The pressure at which FePtSb (P-62m) reaches a target lattice parameter a

The aim is to find the pressure at which the lattice parameter a of FePtSb (P-62m) reaches 7.5084 Å, to within 0.0050 Å. The lattice parameter a is calculated with MACE-MPA-0 in MACE. Calculations are available only at the following settings: 0, 2, 4 and 6 GPa.

A first calculation at 0 GPa gives 7.5189 Å. Because pressure usually shortens the lattice parameters, a value that is too high points the search towards 2 GPa, where the result is 7.4950 Å. No setting meets the tolerance. The neighbouring settings 0 GPa and 2 GPa give results on either side of the target of 7.5084 Å, but neither is close enough. The nearer is 0 GPa, at 7.5189 Å, and linear interpolation between the two places the target at about 0.9 GPa.